Among 9 crystals of space group P3m1, one with a density of 6.0 g/cm³, within 0.1 g/cm³, is to be found. Candidates are calculated one by one with r2SCAN in GPAW 26.7.0. We already know the mean atomic mass of all candidates:

\begin{tabular}{lr}
\hline
candidate & mean atomic mass (u) \\
\hline
B6Sb2P3N & 34.61 \\
ZnHgSe2 & 105.98 \\
InCuAu2Sn & 138.20 \\
Si2GeSn & 61.88 \\
CsKSn2P2 & 78.56 \\
ScCuNF & 35.38 \\
Ge5SnTeSe5 & 83.69 \\
AlInP2 & 50.94 \\
Ga2InP3 & 57.86 \\
\hline
\end{tabular}

Earlier calculations on crystals of space group P3m1 show that the density mostly increases with the mean atomic mass. This rule, which we apply only to crystals of space group P3m1, guides the choice.

1. A calculation for Si2GeSn comes first and yields 4.2 g/cm³.
2. The value falls short, which points to a crystal with a higher mean atomic mass. For Ge5SnTeSe5 (mean atomic mass 83.69 u) the calculation yields 5.6 g/cm³.
3. Since the value is too low, we look for a higher mean atomic mass. ZnHgSe2, at 105.98 u, gives 6.8 g/cm³.

After three runs, the search ends without finding the crystal. The rule we followed and the values already computed point to a mean atomic mass somewhere between 83.69 u and 105.98 u. None of the remaining candidates lies in that window. Of all the results, that of Ge5SnTeSe5 came closest, at 5.6 g/cm³.